Goal of this workflow: a Fermi velocity of 6.96 ×10⁵ m/s (within 0.01 ×10⁵ m/s) for MoN (NiAs type), reached by adjusting the biaxial strain in the (0001) plane. Each run is a PBEsol calculation in GPAW 26.7.0. The settings available for a run are -1, -0.5, 0, +0.5 and +1 %, and nothing in between.

To begin, we calculate at 0 %. The result is 7.00 ×10⁵ m/s. This is too high. To find out which way the value moves, we make a second run at -0.5 % and get 7.03 ×10⁵ m/s.

Going by a straight line through the two latest results, the target should be at roughly +0.67 %. So we take +0.5 %, the nearest available, and obtain 6.96 ×10⁵ m/s. The result falls within the tolerance, which completes the search.